Finding the biaxial strain in the (111) plane that gives Pd3Sn (Cu3Au type) a desired density

At which biaxial strain in the (111) plane does the density of Pd3Sn (Cu3Au type) come to 11.434 g/cm³, within 0.040 g/cm³? We settle this by calculations with PBEsol in CP2K. Calculations are available only at the following settings: -3, -1.5, 0, +1.5 and +3 %.

Starting at 0 %, the result is 11.239 g/cm³. With the result too low, we can rely on a simple physical fact: stretching a crystal usually lowers its density. The setting that this suggests next is -3 %, and it gives 11.643 g/cm³.

A linear estimate from the last two points puts the target near -1.4 %, so we run at -1.5 %, the closest setting, and obtain 11.439 g/cm³. At -1.5 % we obtain 11.439 g/cm³, which meets the target. The search needed three runs.